# Matching a target effective electron mass within crystals of space group P6_3/mmc that contain oxygen

The search covers 13 crystals of space group P6_3/mmc that contain oxygen for an effective electron mass of 1.85 mₑ, within 0.09 mₑ. Each candidate is run separately with mBJ in VASP. The geometries used here were relaxed with r2SCAN beforehand.

The table lists the band gap of each candidate, as known from earlier calculations.

| candidate | band gap (eV) |
|---|---|
| Ag2CO3 | 2.698 |
| Li2CO3 | 6.658 |
| YInCd2O5 | 2.695 |
| LiNbO2 | 1.889 |
| ScGaO3 | 5.075 |
| K2CO3 | 7.396 |
| ScInO3 | 3.895 |
| Na2CO3 | 7.421 |
| Zn4AlInO7 | 2.928 |
| AlInCd2O5 | 1.863 |
| ScZn4AlO7 | 3.640 |
| Zn4AlGaO7 | 2.723 |
| ScAlO3 | 5.377 |

Among crystals of space group P6_3/mmc that contain oxygen, those whose band gap is larger have mostly shown a larger effective electron mass in earlier results. The search uses this as a guide.

Li2CO3 comes first. Its effective electron mass is 3.14 mₑ. This is too high. The next candidate should have a smaller band gap. ScInO3, at 3.895 eV, gives 0.46 mₑ. A straight line through the two latest results reaches the target at a band gap of about 5.328 eV. Next is ScAlO3, the closest left at 5.377 eV, giving 1.83 mₑ. This is the crystal that was wanted, and the search ends.